### The uniaxial stress of CrFeB4 (P-6m2) as a function of strain along [1-100] under uniaxial stress

The aim was to find the strain along [1-100] under uniaxial stress at which CrFeB4 (P-6m2) has a uniaxial stress of -7.39 GPa, to within 0.70 GPa, using PET-OMat-S calculations in UPET. Calculations are available only at -2, -1, +1 and +2 %, so the answer is limited to these settings.

Starting at +1 %, we obtain 3.53 GPa. It is known that more stretching needs more tensile stress. As the value so far is too high, the search turned to -1 %, where the result was -3.53 GPa.

A straight line through the last two runs reaches the target at about -2.1 %. The nearest available setting is -2 %, which gives -7.23 GPa. That is close enough to the target, -7.39 GPa, and the search stops here after three runs.